In this exercise we search among 14 crystals of space group I-42m for one whose band gap is 3.976 eV within 0.200 eV. Each candidate is calculated in turn with r2SCAN in GPAW 26.7.0. Before these calculations, the structures were relaxed with PBEsol, a different method. The mean atomic mass is already known for every candidate and is listed in the table below.

| candidate | mean atomic mass (u) |
|---|---|
| SrCaTi2O6 | 31.9 |
| LaYAl2O6 | 37.8 |
| CdCu2SnS4 | 60.8 |
| Zr3GeO8 | 39.5 |
| ZnAu2GeS4 | 82.5 |
| MnCu2SnSe4 | 77.1 |
| GaAl3N4 | 25.8 |
| BaZrAl2O6 | 37.9 |
| CdCu2SnSe4 | 84.3 |
| BaHfAl2O6 | 46.6 |
| GaIn3Te4 | 115.6 |
| MgZn3Se4 | 67.0 |
| GeSn3O8 | 46.4 |
| ZnCdHg2Te4 | 136.2 |

Earlier results for crystals of space group I-42m show that mean atomic mass and band gap mostly move in opposite directions, so that a higher mean atomic mass tends to go with a smaller value of band gap. We use this to guide the choice among the candidates.

The first candidate is BaZrAl2O6, and its band gap comes out as 3.419 eV. That falls short, so we pick a candidate with a lower mean atomic mass, namely GaAl3N4 (25.8 u), which yields 4.015 eV. With this result the search ends, since the crystal matches the target of 3.976 eV.